Using PBE+rVV10L in VASP, we search for the share of Ir replaced by Co at which the volume per atom of IrSi (Pnma) equals 14.365 Å³, give or take 0.100 Å³. Since calculations could be done at 0, 25, 50 and 100 % only, the question must be answered among these values.

At 50 %, the starting point, the result is 12.993 Å³. We are below the target, but one result is not enough to fix the direction. A run at 100 % gives 11.556 Å³. From a straight line through the two latest points, the target should lie at roughly 2 %. A run at 0 %, the nearest setting to this, yields 14.317 Å³. Since this is within the tolerance of the target value, the search is complete after three runs.

All of the calculations mentioned so far appear below, listed in the order in which they were run.

| share replaced (%) | volume per atom (Å³) |
|---|---|
| 50 | 12.993 |
| 100 | 11.556 |
| 0 | 14.317 |